Solution: choosing among crystals that contain sodium by minimum direct gap

Using PBE+D4 in VASP 6.6.1, we calculate the minimum direct gap of 9 crystals that contain sodium one by one until we find a minimum direct gap of 4.62 eV within 0.10 eV.

Earlier calculations give the mean nearest-neighbour distance of each candidate, as listed in the table below.

```
candidate       structure  mean nearest-neighbour distance (Å)
Na2S             P6_3/mmc                                2.826
NaHF2                R-3m                                1.442
NaAlTe2            I4/mcm                                2.836
NaAuO                Cmme                                2.075
NaBr            rock salt                                2.971
Na6S2ClO8F          Fm-3m                                1.861
Na6Te2ClO8F         Fm-3m                                2.086
Na2S         antifluorite                                2.818
Na2S                 Pnma                                2.771
```

For crystals that contain sodium, earlier results suggest a simple rule: a larger mean nearest-neighbour distance usually means a smaller minimum direct gap. We let this rule steer the search.

1. The first candidate is NaAuO, and its minimum direct gap comes out as 1.74 eV.
2. With the value too low, the next choice is NaHF2, which has a smaller mean nearest-neighbour distance of 1.442 Å and gives 7.06 eV.
3. From the last two results, a linear estimate gives a mean nearest-neighbour distance of about 1.732 Å. Among the crystals not yet calculated, Na6S2ClO8F is closest with 1.861 Å. Its result is 4.90 eV.

After three runs, we can close the search without a hit. The results and the guiding rule place the wanted mean nearest-neighbour distance between 1.861 Å and 2.075 Å, and no remaining candidate lies there. The nearest value we found belongs to Na6S2ClO8F, with 4.90 eV.